The task is to determine the thickness of a hydrogen-capped film with (110) faces that brings the band gap of SiC (zinc blende) to 3.04 eV ± 0.03 eV, by calculations with HSE06@PBE in GPAW. Relaxation of the structures was done separately, with PBE, before the present calculations. The accessible settings are limited to 6.2, 7.8, 9.3 and 10.9 Å.

Starting at 9.3 Å, the calculation returns 2.97 eV. The result lies below the target. To learn which way to move, a second run is made at 10.9 Å. It gives 2.76 eV. As the previous step went in the wrong direction, the next run is made on the other side, at 7.8 Å. It gives 3.04 eV. This meets the tolerance. The search is complete.

For reference, the runs are tabulated below in the sequence in which they were carried out.

```
thickness (Å)  band gap (eV)
9.3                     2.97
10.9                    2.76
7.8                     3.04
```